Search among crystals that contain bismuth for a chosen formation energy

This section describes a search among 10 crystals that contain bismuth for a formation energy of -2.5917 eV/atom, within a tolerance of 0.1000 eV/atom. Each candidate was calculated in turn with PBEsol as implemented in VASP.

From earlier calculations, the volume per atom of each candidate is known. We list these values here.

| candidate | structure | volume per atom (Å³) |
|---|---|---|
| InBiTe | P3m1 | 30.7 |
| NbBiO4 | Cmmm | 14.0 |
| Li4Mg4Bi3As | P-43m | 23.9 |
| LiHg2Bi | Heusler | 23.7 |
| LiHfTiBiO6 | R3 | 12.1 |
| In2Bi | P6_3/mmc | 27.8 |
| GaIn3Bi3As | Pmm2 | 33.7 |
| Y3BiS2O4 | Amm2 | 16.5 |
| CdSnBi2 | I-42d | 37.5 |
| Sc2InBiN4 | P4/mmm | 13.0 |

For crystals that contain bismuth, earlier results indicate that the formation energy is mostly higher where the volume per atom is larger. The choice of candidates follows this trend.

A first calculation for InBiTe gives -0.0766 eV/atom. The value lies above the target. A crystal with a smaller volume per atom is therefore next: LiHfTiBiO6, whose volume per atom is 12.1 Å³. It gives -2.6547 eV/atom. This crystal therefore meets the requirement, and no further candidates need to be calculated.